**GeSn (wurtzite): finding the biaxial strain in the (11-20) plane that gives the wanted volume per atom**

Aim: find the biaxial strain in the (11-20) plane at which GeSn (wurtzite) has a volume per atom of 28.0 Å³, within 0.1 Å³. The runs use PET-OMAD-S in UPET 0.3.1. Worth bearing in mind that runs are limited to -1.2, 0, +1.2 and +2.4 %.

We begin at 0 %, which gives 28.5 Å³.

-1.2 % was chosen next because stretching a crystal usually gives it more volume and the last value was too high. It comes out at 28.1 Å³. That is near enough to 28.0 Å³. Search finished after two runs.